Using PBEsol in GPAW 26.7.0, we calculate the ionisation energy of 9 films that contain silicon one at a time until one lies within 0.10 eV of 3.03 eV.

Known values of the mean nearest-neighbour distance from earlier calculations are given for all candidates in the table below.

```
candidate       crystal structure    film  mean nearest-neighbour distance (Å)
Ca4SiGe(101)               P4/mmm   4.1 Å                               3.0731
SrCaSi(010)                  Pnma   7.3 Å                               2.9475
Si2GeC(100)                Pmn2_1   9.7 Å                               2.0006
Al4SiO8(001)                 C2/m  14.8 Å                               1.7756
Si2Ge5C(11-20)               P3m1   7.5 Å                               2.2326
CoMoSi(110)          half-Heusler   7.8 Å                               2.3044
SiGeN2O(100)                 P2_1  19.2 Å                               1.7000
CaSiGe(11-20)                 R3m   9.7 Å                               2.6042
Si2P2S(010)                Cmc2_1  12.5 Å                               2.1767
```

Earlier results for films that contain silicon suggest a rule. Those with a larger mean nearest-neighbour distance mostly show a lower ionisation energy, and this steers the choice.

The search begins with CoMoSi(110), which gives 4.86 eV. Since the value is above the target, the next choice is SrCaSi(010), whose mean nearest-neighbour distance is larger at 2.9475 Å. The result is 3.04 eV. This crystal is the one that was looked for, and the search ends.